Choice of share of Ga replaced by Tl for a target lattice parameter a in AlGa (R-3m)

The task in this entry is to find the share of Ga replaced by Tl at which the lattice parameter a of AlGa (R-3m) comes to 3.02 Å, with a tolerance of 0.02 Å. I use MACE-MPA-0 in MACE. Calculations can be done at 0, 25, 50 and 100 % and at no other settings.

At 100 % the result is 3.33 Å.

I began at an extreme setting, and the value came out too high. That leaves the settings on a single side, and of these I take 50 % next. The result is 3.08 Å.

The direction was right but the step too short. At 0 %, further on, the result is 2.92 Å.

The linear estimate through the last two points is 31 %. Taking the nearest available setting, 25 %, I obtain 3.03 Å.

With this value inside the tolerance, the search is complete after four runs.